**Matching a desired mean nearest-neighbour distance within a set of crystals of space group P4/mmm**

We look for a crystal among 15 crystals of space group P4/mmm whose mean nearest-neighbour distance is 2.253 Å, to within 0.020 Å. Each candidate is calculated in turn with SevenNet-0, using SevenNet. For all candidates, the mean atomic mass is known in advance. The values are as follows.

| candidate | mean atomic mass (u) |
|---|---|
| LiAlPb2O6 | 54.43 |
| Cs2LaTa2O8 | 68.82 |
| GdYN2 | 68.54 |
| BaSrCo2O6 | 43.88 |
| SrFeCO2 | 37.49 |
| Mn2FeNi9 | 57.83 |
| TbY2ClO4 | 54.52 |
| Sc2TiPbO6 | 44.10 |
| CdCo2Si | 64.59 |
| Al2CuIrRu2 | 85.31 |
| ZrNbSn2O6 | 51.75 |
| Ti2Ta2NbNi5 | 84.40 |
| Cu2AgPd | 85.35 |
| In2AgN | 87.88 |
| KSrNb2O6 | 40.85 |

For crystals of space group P4/mmm, previous results indicate that the mean nearest-neighbour distance is mostly larger where the mean atomic mass is higher. This trend is used to choose candidates.

We start with Sc2TiPbO6, which gives 2.141 Å. Since the value is too low, the next candidate is LiAlPb2O6, with a higher mean atomic mass of 54.43 u. Its result is 2.261 Å. This crystal therefore meets the requirement, which completes the search.